The task is to locate the shear strain between [100] and [001] at which NbV (Cmmm) reaches a mean nearest-neighbour distance of 2.614 Å, with a tolerance of 0.001 Å. Calculations were done with PBEsol in Quantum ESPRESSO. Runs are available only at 0, +0.75, +1.5 and +2.25 %.

At +2.25 %, the starting point, the result is 2.605 Å.

The first run used the setting at one end of the range, and its value came out too low. Only settings on one side remain, so +0.75 % is next. It gives 2.624 Å.

The next setting comes from a straight line through the last two runs, which hits the target at roughly +1.54 %. Nearest available is +1.5 %, with 2.615 Å.

That is within tolerance of the target, so the search stops here.